The task is to determine the pressure that brings the lattice parameter c of ZrTiO4 (P2_1/m) to 7.4138 Å ± 0.0020 Å, by calculations with PBE in GPAW. Runs can be performed at 0, 2.5, 5 and 10 GPa and at no other settings.

Run one is made at 10 GPa and gives 7.3809 Å. The value so far is too low. Since pressure usually shortens the lattice parameters, the next setting is 5 GPa. It gives 7.4142 Å. This meets the tolerance. The search is complete.